Searching among crystals that contain tantalum for a crystal with a prescribed phonon-limited resistivity at 300 K

The aim of this numerical experiment is to find, among 13 crystals that contain tantalum, one whose phonon-limited resistivity at 300 K is 24 μΩ cm within 1 μΩ cm. The phonon-limited resistivity at 300 K is calculated with r2SCAN in the unnamed plane-wave code, one candidate at a time.

The table below gives, for each candidate, the Drude plasma energy obtained in earlier calculations.

```json
[
  {"candidate": "TaWSi2Ge2", "structure": "Amm2", "Drude plasma energy (eV)": 4.45},
  {"candidate": "TiTaW2", "structure": "Heusler", "Drude plasma energy (eV)": 8.16},
  {"candidate": "Ta2NbCN2", "structure": "P3m1", "Drude plasma energy (eV)": 3.99},
  {"candidate": "TaBe2", "structure": "cubic Laves", "Drude plasma energy (eV)": 3.47},
  {"candidate": "Ta3C2", "structure": "R-3m", "Drude plasma energy (eV)": 5.28},
  {"candidate": "TaAlCoPt", "structure": "P4mm", "Drude plasma energy (eV)": 4.59},
  {"candidate": "TiTaW2", "structure": "P4mm", "Drude plasma energy (eV)": 6.38},
  {"candidate": "ZrTa2NbSi2", "structure": "Fmm2", "Drude plasma energy (eV)": 3.91},
  {"candidate": "TaSiSb", "structure": "P4/nmm", "Drude plasma energy (eV)": 2.47},
  {"candidate": "TiTa2W", "structure": "Heusler", "Drude plasma energy (eV)": 7.53},
  {"candidate": "ZrTaV2Ge2", "structure": "P4mm", "Drude plasma energy (eV)": 3.43},
  {"candidate": "Ta2NbCN2", "structure": "P-6m2", "Drude plasma energy (eV)": 3.94},
  {"candidate": "TaW2", "structure": "I4/mmm", "Drude plasma energy (eV)": 6.59}
]
```

The choice of candidate follows a trend seen in earlier results for crystals that contain tantalum: where the Drude plasma energy is higher, the phonon-limited resistivity at 300 K is mostly lower.

The first candidate is ZrTaV2Ge2, for which the phonon-limited resistivity at 300 K comes out as 27 μΩ cm. The result is above the target, so we continue with Ta2NbCN2 (P3m1), a candidate with a higher Drude plasma energy (3.99 eV), and obtain 22 μΩ cm. The straight line through the last two results hits the target near 3.77 eV in Drude plasma energy. Of the crystals left, ZrTa2NbSi2 is nearest, with 3.91 eV. It comes out at 34 μΩ cm. To bring the value down toward the target, a crystal with a higher Drude plasma energy is chosen next: Ta2NbCN2 (P-6m2), at 3.94 eV, which gives 24 μΩ cm. The crystal therefore matches the target within the tolerance and is the one the search was looking for.